### Screening of crystals that contain gallium for a chosen value of the band gap

Among 9 crystals that contain gallium, I look for a band gap of 1.4 eV within 0.1 eV. Each candidate is calculated in turn with optB88-vdW in CP2K. The structures used here had been relaxed beforehand with PBE, a different method.

The following table lists the mean atomic mass of all candidates, which is known beforehand.

| candidate | structure | mean atomic mass (u) |
|---|---|---|
| LiGaSe2 | R3m | 58.65 |
| Al4GaBN6 | P3m1 | 22.71 |
| AlGa4As5 | R3m | 68.05 |
| GaInAsP | Pm | 72.61 |
| ScGaInN3 | C2/c | 45.25 |
| Sc2AlGaN4 | Pmm2 | 30.33 |
| Y2AlGaN4 | Pmm2 | 41.32 |
| GaAu | Pnma | 133.35 |
| Ga2SbP | R-3m | 73.05 |

I guide the selection by a trend seen in earlier results for crystals that contain gallium: a higher mean atomic mass mostly comes with a smaller band gap.

I start with Y2AlGaN4, whose band gap comes out as 1.2 eV.

With the result below the target, I move to Sc2AlGaN4, whose mean atomic mass of 30.33 u is lower. The calculation gives 1.4 eV.

This crystal is the one sought, as its value is close enough to 1.4 eV to meet the tolerance.